For Zr3HfO8 (I-42m), the share of Zr replaced by Ti is sought at which the density equals 6.61 g/cm³ within 0.07 g/cm³. The search uses r2SCAN as implemented in VASP. It should be borne in mind that the workflow permits runs at 0, 33.3, 66.7 and 100 % alone.

The search begins at 0 %, where the value is 7.16 g/cm³. The first run was made at one end of the range of settings, and its value came out too high. Only settings on one side of it therefore remain, so 66.7 % was run next, giving 6.41 g/cm³. The last two points, joined by a straight line, meet the target at around 49 %. Taking the nearest available setting, 33.3 %, the result is 6.76 g/cm³. The search ends without a match. Settings 33.3 % and 66.7 % are neighbours, and their results bracket the target of 6.61 g/cm³, yet both fall outside the tolerance. Of the two, 33.3 % comes closest, with 6.76 g/cm³, and linear interpolation puts the target at roughly 48 %.